The target was an electron affinity of 2.20 eV for SiC (wurtzite), within 0.03 eV, reached by varying the thickness of a hydrogen-capped film with (10-10) faces. The calculations used RPBE in GPAW. The calculations used structures relaxed beforehand with PBE. Runs were possible only at 5.4, 8, 10.7 and 13.4 Å.

At 5.4 Å, the first run gave 1.51 eV. Since the opening run sat at the edge of the available settings and came out too low, only one direction was left to search. 10.7 Å followed and returned 2.09 eV. The result moved toward the target but fell short. A run further on, at 13.4 Å, gave 2.20 eV. The tolerance was met at this point, and the search for 2.20 eV was complete.